For ZrO2 (P4_2/nmc), we look for the pressure at which the volume per atom equals 11.003 Å³ within 0.020 Å³. Each run uses PBEsol in Quantum ESPRESSO. We can run the calculation only at 0, 1.5, 3 and 6 GPa.

A first calculation at 0 GPa returns 11.091 Å³. So far the value is too high. Given that pressure lowers the volume per atom, the search turns to 3 GPa, where the calculation yields 10.920 Å³. From a linear estimate through the last two points, the target lies at about 1.5 GPa. At 1.5 GPa, the closest available setting, the calculation gives 11.004 Å³. The result is close enough to the target of 11.003 Å³, so no further run is needed.